Goal: find the biaxial strain in the (001) plane at which Al5GaAs2P4 (Cm) has a mean nearest-neighbour distance of 2.385 Å, within 0.002 Å. We use GFN1-xTB calculations in tblite. Values are available at -2, -1, 0, +1 and +2 %. Other settings have no entries.

First run: at 0 %, 2.393 Å.
The last value was too high. It is known that stretching a crystal usually moves its atoms apart. The next run therefore uses -2 %, and the result is 2.375 Å.
The last two runs give a linear estimate of about -0.9 %. The next run is at -1 %, the nearest available setting. It gives 2.385 Å.
The target is met within the tolerance. The search ends after three runs.

Below is the full list of runs, in the order they were made.

```
strain (%),mean nearest-neighbour distance (Å)
0,2.393
-2,2.375
-1,2.385
```